**Finding the share of Te replaced by Se that gives PbTe (rock salt) a target mean nearest-neighbour distance**

The task is to find the share of Te replaced by Se at which PbTe (rock salt) has a mean nearest-neighbour distance of 3.1090 Å, to within 0.0090 Å. The calculations use CHGNet 0.3.0 in the chgnet package. Only 0, 25, 50, 75 and 100 % can be chosen as settings for a run.

We begin with 25 %, which gives 3.2472 Å.

Too high. With only one point we do not yet know which way to move, so we run at 50 % and get 3.1652 Å.

Drawing a straight line through the last two points, we expect the target at about 67 %. At 75 %, the nearest setting we can use, the result is 3.1503 Å.

We keep going the same way, to 100 %, and obtain 3.1088 Å.

This meets the target: at 100 % the result is 3.1088 Å, within range of 3.1090 Å, after four runs.